At what strain along [001] under uniaxial stress is the volume per atom of Sc2GaN3 (I4/mmm) equal to 10.568 Å³, within 0.007 Å³? We answer with PBEsol runs in VASP. The available settings are limited to -3.6, -2.4, -1.2 and 0 %.

We begin at 0 % and obtain 10.712 Å³.

The value is too high. We know that stretching a crystal usually gives it more volume, so -1.2 % is the setting to try, and it yields 10.658 Å³.

A straight line through the last two runs reaches the target at about -3.2 %. The nearest available setting is -3.6 %, which gives 10.568 Å³.

This meets the target: at -3.6 % the value is 10.568 Å³, after three runs.

The complete sequence of runs is given in the table that follows.

```
strain (%)  volume per atom (Å³)
0                         10.712
-1.2                      10.658
-3.6                      10.568
```